# Candidate search for a given formation energy among crystals of four elements

Which of 14 crystals of four elements has a formation energy of −1.44 eV/atom, within 0.10 eV/atom? The formation energy is calculated with r2SCAN in VASP for one candidate at a time. The table below lists the mean nearest-neighbour distance of every candidate, taken from earlier calculations.

| candidate | structure | mean nearest-neighbour distance (Å) |
|---|---|---|
| GeSnSeS | R3m | 2.673 |
| CoWPb2O6 | Fm-3m | 2.119 |
| Mn2AlGaPb2 | P4mm | 2.740 |
| TaNbMo2P4 | Amm2 | 2.476 |
| Hg2PbTe2Se | Cm | 2.778 |
| Al5InP4N2 | Pm | 2.115 |
| KAlSiO4 | P31c | 1.826 |
| La2AlBiO6 | P4/mmm | 2.122 |
| BaAl2SnO6 | P4/mmm | 2.005 |
| AlIn2As2P | Imm2 | 2.480 |
| BaAl2SnO6 | I-42m | 2.019 |
| KGaSO | Pmm2 | 2.179 |
| Ba2TaBiO6 | R-3 | 2.179 |
| Sr3HfTa2O9 | Cmmm | 2.189 |

For crystals of four elements, earlier results indicate that mean nearest-neighbour distances and formation energies mostly rise together. Candidates are chosen accordingly.

1. La2AlBiO6 is calculated first: −2.60 eV/atom.
2. Below target. TaNbMo2P4, whose mean nearest-neighbour distance is larger at 2.476 Å, gives −0.85 eV/atom.
3. Above target. KGaSO, whose mean nearest-neighbour distance is smaller at 2.179 Å, gives −1.39 eV/atom.

This is the crystal that was sought. The search ends.